I want to find which of the 14 crystals that contain beryllium reaches an effective electron mass of 0.33 mₑ, within 0.01 mₑ. To answer this I calculate one candidate at a time with HSE06 in VASP 6.6.1. For each candidate, the band gap is known from earlier calculations:

```
candidate           band gap (eV)
ZnBeS2 (I-42d)               4.15
Be2SiSnSb4 (I-4)             0.54
Mn3BeSe4 (P-43m)             2.19
MgBeHg2Te4 (P3m1)            0.99
BeAg2SnS4 (I-4)              2.18
ZnBeTe2 (Pmc2_1)             2.41
Be2SiSnAs4 (I-4)             1.35
ZnBeGaCuS4 (I-4)             3.30
ZnBeTeSe (I-4m2)             2.49
Be2SiSnSbAs3 (P1)            0.92
MnBe3Se4 (P-43m)             2.74
Be2GaCuS4 (I-42m)            3.42
BeO (P4_2/mnm)               9.20
BeSe (zinc blende)           3.49
```

Earlier results for crystals that contain beryllium show that those with a larger band gap mostly have a larger effective electron mass. I used this to guide the choice. First run: MgBeHg2Te4, giving 0.09 mₑ. Below the target, so next comes ZnBeTe2, whose band gap is larger at 2.41 eV. It gives 0.31 mₑ. The straight line through the last two results meets the target near a band gap of 2.54 eV, so I ran ZnBeTeSe, whose band gap of 2.49 eV is the closest left. It gives 0.20 mₑ. This is against the rule of thumb: ZnBeTeSe lies further from the target than before. Other factors besides band gap play a part, so I keep searching. Since the result is below the target, I picked a crystal with a larger band gap: ZnBeGaCuS4, at 3.30 eV. It gives 0.24 mₑ. A linear estimate from the last two results points to a band gap near 5.12 eV. The closest remaining crystal is ZnBeS2, at 4.15 eV, which gives 0.38 mₑ. A straight line through the last two results puts the target at a band gap of about 3.85 eV. Of the remaining candidates, BeSe comes nearest (3.49 eV), and it gives 0.33 mₑ. That matches the target of 0.33 mₑ, and the search ends after six runs.